So for TiAl (P4/mmm), we're looking for the pressure where the change in volume per atom comes out at -4.0 %, within 0.4 %. The runs are r2SCAN, done in the unnamed code. We can't pick any setting we like. We can run at 5, 10, 15 and 20 GPa, and only there.

The first run is at 10 GPa, and it gives -6.9 %.

That's too low. One run doesn't tell us which way to go. So we try 5 GPa next. It gives -3.8 %.

Close enough to -4.0 %. We can stop.